# Matching a target effective electron mass within a set of crystals that contain hafnium

The goal is an effective electron mass of 0.8 mₑ, within 0.1 mₑ, among 12 crystals that contain hafnium. The candidates are calculated one by one with PW91 in SIESTA 5.4.2. Structure relaxation was done separately with PBE before the calculations shown here.

From previous calculations we already know the minimum direct gap of each candidate. These values are listed here.

```
candidate           minimum direct gap (eV)
HfGeO4 (Cmmm)                          1.28
HfAl2PbO6 (Imm2)                       3.38
Ba3Zr2HfO9 (P-3m1)                     3.40
Sr3Zr2HfO9 (P-3m1)                     3.57
Zr2HfGe3O9 (P-3m1)                     2.02
HfGeO4 (P-4m2)                         0.91
MgSc6HfO12 (C2)                        4.03
Sr2HfSnO6 (P4/m)                       3.56
ZrHfPb2O6 (I4mm)                       2.64
Hf3GeO8 (Pmmm)                         1.22
BaHfAl2O6 (Imm2)                       3.87
BaSrHfPbO6 (F-43m)                     2.01
```

Earlier results for crystals that contain hafnium show that those with a larger minimum direct gap mostly have a larger effective electron mass, and this guides which candidate to try next.

The first candidate is Ba3Zr2HfO9, and its effective electron mass comes out as 0.5 mₑ. Because the result is too low, we choose MgSc6HfO12 next, whose minimum direct gap of 4.03 eV is larger. Its value is 0.8 mₑ. That matches the target of 0.8 mₑ closely enough, and this crystal is the one the search was after.